The task is to find the pressure at which the lattice parameter a of Cu3Au (Cu3Au type) reaches 3.625 Å, within 0.006 Å, using PBEsol calculations in the unnamed plane-wave code. The available settings were limited to 0, 5, 10, 15 and 20 GPa.

The first run, at 10 GPa, gives 3.649 Å.

The value so far is too high. Since pressure usually shortens the lattice parameters, the next setting is 20 GPa, which gives 3.600 Å.

Linear estimation from the last two runs gives about 14.9 GPa. At 15 GPa, the closest setting available, the result is 3.623 Å.

Here the target of 3.625 Å is met within the tolerance, after three runs in total.